The target is a volume per atom of 13.28 Å³ for CaHfN2 (R-3m), within 0.01 Å³. To find the share of Hf replaced by Zr that gives it, runs with r2SCAN in the unnamed plane-wave code were made. Only the following settings are available for the runs: 0, 33.3, 66.7 and 100 %.

With the first setting, 0 %, the value is 12.99 Å³. A value that is too low, from a first run at an extreme setting, leaves settings on one side only. Next in line was 66.7 %, which gave 13.18 Å³.

Moving further in the same direction, to 100 %, yields 13.28 Å³. The target is reached at 100 %, with 13.28 Å³.

In the table that follows, each run is given in the order in which it was performed.

```
share replaced (%)  volume per atom (Å³)
0                                  12.99
66.7                               13.18
100                                13.28
```